Target: a volume per atom of 26.52 Å³ for SnS2 (I4/m), within 0.01 Å³, to be reached by adjusting the strain along [001] under uniaxial stress. Runs use LDA in SIESTA 5.4.2. The settings open to us are limited to -1.5, -0.75, 0, +0.75 and +1.5 %.

Run one is at 0 % and gives 26.48 Å³.

Stretching a crystal usually gives it more volume. With the current value too low, that points to +1.5 %, which gives 26.56 Å³.

Following a straight line through the last two runs, about +0.75 % should hit the target. At +0.75 %, the nearest setting available, the result is 26.52 Å³.

Target reached within the tolerance after three runs, so no further runs are needed.